Finding a crystal with a given density among crystals that contain oxygen

In this example we search among 12 crystals that contain oxygen. The goal is a density of 5.1 g/cm³, within 0.2 g/cm³. We run MACE-MPA-0+D3(BJ) calculations in MACE, one candidate after another. The table below lists the mean atomic mass of every candidate. These values are already known.

\begin{tabular}{lr}
\hline
candidate & mean atomic mass (u) \\
\hline
Na2ZnGeO4 (C222\_1) & 31.00 \\
SrTiO3 (R3m) & 36.70 \\
Ca2SiO4 (P2\_1/c) & 24.61 \\
Ta2W2O11 (R-3m) & 60.37 \\
Mg3ZnO4 (R3m) & 25.29 \\
NaTaO3 (R3c) & 50.39 \\
Na2LiC3N3O3 (Cm) & 14.91 \\
La3NbO7 (Cmcm) & 56.51 \\
Al3GaO6 (R3) & 24.67 \\
CaHfSnPbO6 (F-43m) & 64.05 \\
Sr3HfTi2O9 (P4/mmm) & 45.41 \\
Na3GaO3 (C2/m) & 26.67 \\
\hline
\end{tabular}

Earlier results for crystals that contain oxygen show a trend. Those with a higher mean atomic mass mostly have a higher density. We use this to guide our choice.

The first candidate is Na2LiC3N3O3. Its density comes out as 1.8 g/cm³. The value lies below the target. The next candidate should have a higher mean atomic mass. Sr3HfTi2O9 has 45.41 u, and it gives 5.9 g/cm³. By a straight line through the last two points, the target lies near 39.46 u in mean atomic mass. SrTiO3 (36.70 u) is nearest and gives 5.1 g/cm³. Here we have found the crystal we were looking for. No more candidates need checking.